This search covers 12 crystals that contain zirconium. The target is a formation energy of -0.5761 eV/atom, within 0.1000 eV/atom, calculated with PBE in GPAW for one candidate at a time.

From earlier calculations, the candidates have the following values of volume per atom.

| candidate | structure | volume per atom (Å³) |
|---|---|---|
| Zr3TiN4 | Pm-3m | 11.5 |
| ZrFeO3 | R3c | 11.8 |
| Zr2TiSe6 | P-3m1 | 21.7 |
| BaZrAg2Te4 | Cmm2 | 35.5 |
| Zr2Ag | Cmcm | 20.9 |
| ZrHfSiGeO8 | I-4m2 | 11.6 |
| ZrO2 | P4_2/mnm | 13.0 |
| ZrSnTe4 | P-4m2 | 32.2 |
| ZrSiGe | Fdd2 | 17.4 |
| BaCaZr2O6 | Amm2 | 14.7 |
| ZrSiO4 | P2 | 18.7 |
| ZrSiGeS6 | P2 | 33.3 |

Earlier results for crystals that contain zirconium show that those with a larger volume per atom mostly have a higher formation energy. This guides the choice of candidates.

1. The search begins with ZrO2. Its formation energy is calculated as -3.4125 eV/atom.
2. The value lies below the target. The next candidate has a larger volume per atom: ZrSiGeS6, at 33.3 Å³, which gives -0.5551 eV/atom.

This crystal is the one sought, and the search ends here.